Finding a crystal with the wanted bulk modulus among crystals that contain zirconium

This search covers 9 crystals that contain zirconium. The goal is a bulk modulus of 261 GPa within 6 GPa, and we calculate candidates one at a time using PET-OMat-S in UPET 0.3.1.

Earlier calculations give the formation energy of each candidate, listed below.

| candidate | structure | formation energy (eV/atom) |
|---|---|---|
| ZrPdTe2S2 | P2/m | -0.6045 |
| Zr2HfW3N6 | P-6 | -1.0656 |
| ZrHfSiGe | P2_1/m | -0.7975 |
| ZrTiSiN | R3m | -1.0868 |
| ZrTi3Si4Ge4 | C222 | -0.4663 |
| Zr2HfAl3Ni3 | Amm2 | -0.6484 |
| ZrTi3Si3Ge | Pm | -0.7430 |
| Zr3CrMo4N8 | P3m1 | -0.7631 |
| ZrTi3NbN5 | I4mm | -1.5805 |

For crystals that contain zirconium, earlier calculations suggest that the formation energy and the bulk modulus tend to move in opposite directions: a higher formation energy mostly means a lower bulk modulus. That guides which candidate to try. Our first calculation is for Zr2HfAl3Ni3 and gives 132 GPa. Too low a value calls for a lower formation energy. The candidate Zr2HfW3N6, with -1.0656 eV/atom, is calculated next and gives 277 GPa. The value lies above the target, and Zr3CrMo4N8, whose formation energy of -0.7631 eV/atom is higher, is tried next. The result is 263 GPa. This crystal meets the requirement, which finishes the search after three runs.